**Pressure as a means of setting the lattice parameter c of TiVSi2 (Cmmm)**

At which pressure does the lattice parameter c of TiVSi2 (Cmmm) reach 7.462 Å, within 0.005 Å? Calculations with RPBE in VASP 6.6.1 are used to answer this. Calculations are available at 0, 4, 8 and 12 GPa and at no other settings.

Starting at 0 GPa gives a value of 7.499 Å.

The value so far is too high. Since pressure usually shortens the lattice parameters, the next setting is 4 GPa, which gives 7.459 Å.

With this result inside the tolerance, the search stops here, having taken two runs.